Identifying a crystal with a specified density among crystals of space group Pm

We looked for a density of 10.037 g/cm³, within 0.200 g/cm³, among 10 crystals of space group Pm. One candidate at a time was calculated with LAK in VASP. For all candidates, the mean atomic mass is known in advance, as listed below.

```
candidate,mean atomic mass (u)
ScGa2BN4,31.4
TiPtSiGe,85.9
BaTiSnPbO6,60.7
ZrTi2Ni2Si3,48.6
NbPt4MoSi6,94.8
GaIn2BN4,45.8
ZrCoPt2Si4,81.6
Al3BAs2P2,37.9
TiPt3Si4,93.2
Ga4SbAs2P,72.7
```

Earlier results for crystals of space group Pm show that those with a higher mean atomic mass mostly have a higher density. This trend guides the choice of candidates.

We started with GaIn2BN4, which gave 6.247 g/cm³.

To raise the result, the next candidate needed a higher mean atomic mass. ZrCoPt2Si4, with 81.6 u, gave 8.906 g/cm³.

Since the value was below the target, we chose a crystal with a higher mean atomic mass. The choice was TiPt3Si4, at 93.2 u, which gave 9.919 g/cm³.

It is therefore the crystal that was looked for. The search required three runs.